The aim is to find the strain along [010] under uniaxial stress that brings the minimum direct gap of GaInN2 (Pmn2_1) to 0.55 eV, with a tolerance of 0.01 eV. Runs were done with RPBE in SIESTA 5.4.2. Prior to these calculations, the geometries were relaxed using another method, PBE. Runs can only be performed at the following settings: -2, -1, 0, +1 and +2 %.

Starting at +2 %, the result is 0.38 eV. The first run was made at an extreme of the available settings, and its result was too low. Only settings on one side therefore remain, so 0 % was tried next. This gave 0.47 eV. The linear estimate based on the last two points is about −1.8 %. Since −2 % is the nearest setting that can be used, it was run next and yields 0.55 eV. That lies within the tolerance, and no further runs were needed.